Among 10 crystals with the wurtzite structure, the search looks for a shear modulus of 13 GPa, within 3 GPa. Each candidate receives its own calculation with AM05 in SIESTA 5.4.2. The table below lists the volume per atom for each candidate, taken from earlier calculations.

| candidate | volume per atom (Å³) |
|---|---|
| AlSb | 29.68 |
| InN | 15.81 |
| AlN | 10.50 |
| GaAs | 23.20 |
| InP | 25.94 |
| CdSe | 29.05 |
| CdS | 25.33 |
| CdTe | 35.19 |
| GaSb | 29.24 |
| BSb | 18.17 |

Earlier results for crystals with the wurtzite structure show that those with a larger volume per atom mostly have a lower shear modulus. This guides the choice of candidates.

1. The search starts with GaSb, whose shear modulus comes out at 31 GPa.
2. The value is too high, so CdTe, with a larger volume per atom of 35.19 Å³, comes next and gives 13 GPa.

This crystal is the one the search looks for, so the search stops here.